For TiSiO4 (Cmmm), the in-plane stress should reach 6.3 GPa, within 1.0 GPa. The biaxial strain in the (010) plane needed is found with PET-OMat-S in UPET. The choice is limited to -1.6, -0.8, +0.8 and +1.6 %, since runs are possible only there.

The first run, at -0.8 %, gives -6.1 GPa. +0.8 % comes next and gives 5.7 GPa. It was chosen because the value so far is too low and more stretching needs more tensile stress. This is within the tolerance, so the search ends after two runs.